Using the unnamed code with PBE, we go through 11 crystals that contain iron, one at a time, to find a density of 8.07 g/cm³ within 0.30 g/cm³. Here are the candidates together with their known mean atomic mass.

| candidate | mean atomic mass (u) |
|---|---|
| FePt3 (P-6m2) | 160.3 |
| InFe2H3 (P-3m1) | 38.3 |
| AlFeB3 (cubic perovskite) | 23.1 |
| FeS2 (Pnnm) | 40.0 |
| SrFeO4 (P6/mmm) | 34.6 |
| FeC3 (Cu3Au type) | 23.0 |
| FeS2 (Pbca) | 40.0 |
| Fe3Co2 (P-3m1) | 57.1 |
| ZrFeOs (P4/nmm) | 112.4 |
| Fe4Ni4H (P4/mmm) | 51.0 |
| FeSi3 (P6_3/mmc) | 35.0 |

Among crystals that contain iron, a higher mean atomic mass has mostly gone with a higher density in earlier results, which helps us decide what to try.

1. The first candidate is InFe2H3, with a density of 6.77 g/cm³.
2. Since the result is below the target, we pick a crystal with a higher mean atomic mass, namely Fe4Ni4H (51.0 u). It gives 8.22 g/cm³.

That is a hit: Fe4Ni4H gives 8.22 g/cm³, close enough to 8.07 g/cm³, found after two runs.